For ZrRu (CsCl type), we search for the pressure that brings the mean nearest-neighbour distance to 2.796 Å within 0.002 Å. Each run is a PBEsol calculation in VASP. We can run the calculation at 0, 2, 4, 6 and 8 GPa, and at no other setting.

The first run, at 0 GPa, gives 2.799 Å. The result so far is too high, and pressure usually brings the atoms closer together. On that basis the search continues with 4 GPa, which returns 2.781 Å. The target is now bracketed by 0 GPa and 4 GPa. A run at 2 GPa, in between, gives 2.790 Å. The search ends without a match. The target of 2.796 Å falls between the results for 0 GPa and 2 GPa, which are neighbours among the available settings, yet both miss it by more than the tolerance. Of the two, 0 GPa comes closest at 2.799 Å. Interpolating linearly, the target would be reached at about 0.7 GPa.